For H5C9Cl (P-1), we want a maximum zone-centre phonon frequency without LO shift of 3248 cm⁻¹ (within 2 cm⁻¹) and ask which pressure gives it. Calculations with r2SCAN+D3(BJ) in the unnamed code were used to find out. The calculations could be done at 0, 2, 4 and 6 GPa only.

We started at 0 GPa and got 3207 cm⁻¹. The value from the first run, at the extreme setting, was too low. With only one direction left to go, we moved on to 4 GPa. This run gave 3232 cm⁻¹. The linear estimate from the last two runs is about 6.6 GPa. We used 6 GPa, the nearest available setting, which gives 3247 cm⁻¹. We stopped here, since this result is within the tolerance. In total the search took three runs.